Using PBEsol in VASP 6.6.1, we calculate the ionisation energy of 13 films that contain carbon one after the other until one reaches 9.27 eV within 0.20 eV.

Earlier calculations give the mean nearest-neighbour distance of each candidate, as the following table lists.

```
candidate,crystal structure,film,mean nearest-neighbour distance (Å)
HfSi2C3(110),Cmc2_1,9.9 Å,1.89
CO2(0001),P3_121,6.1 Å,1.32
BPC2(110),–,"11 Å, B at the surface",1.65
Cs2PtC2(11-20),P-3m1,8.4 Å,2.14
Al2CS(11-20),R3m,6.8 Å,1.94
Ag2CO3(001),P2_1/m,14.8 Å,1.57
Ga4C3(11-20),R-3m,8.4 Å,1.98
Si3GeC2(100),Imm2,9.6 Å,1.95
K4TeC4S3N4(010),–,"13 Å, Te at the surface",1.73
RbKPtC2(11-20),–,"10 Å, Rb at the surface",2.05
Si2GeSnC2(100),I-4m2,3.5 Å,1.96
NaC(110),I4_1/acd,4.7 Å,1.87
NbSiC2(11-20),P6_3mc,6.4 Å,1.88
```

The choice of the next candidate follows a trend seen in earlier results for films that contain carbon: a larger mean nearest-neighbour distance mostly comes with a lower ionisation energy.

1. The first candidate is HfSi2C3(110), and its ionisation energy comes out as 3.66 eV.
2. Since the result falls short of the target, the next candidate has a smaller mean nearest-neighbour distance. We take CO2(0001) (1.32 Å) and find 9.21 eV.

The crystal therefore satisfies the condition, and the search stops here.